Which biaxial strain in the (0001) plane gives ZnAl2SnO6 (P-3m1) the wanted strain normal to the plane

At which biaxial strain in the (0001) plane does the strain normal to the plane of ZnAl2SnO6 (P-3m1) reach 1.533 %, within 0.300 %? We answer this with PBE+D3(BJ) calculations in VASP. Runs are restricted to -2, -1, +1 and +2 %, and no other settings can be requested.

We start at +2 % and obtain -3.966 %.

The current result is too low, and a crystal that is stretched in a plane usually gets thinner across it. The search therefore moves to -1 % and obtains 1.558 %.

This is within the tolerance, so the search ends.

Exactly 1.533 % would need about -0.99 %, interpolated from the runs.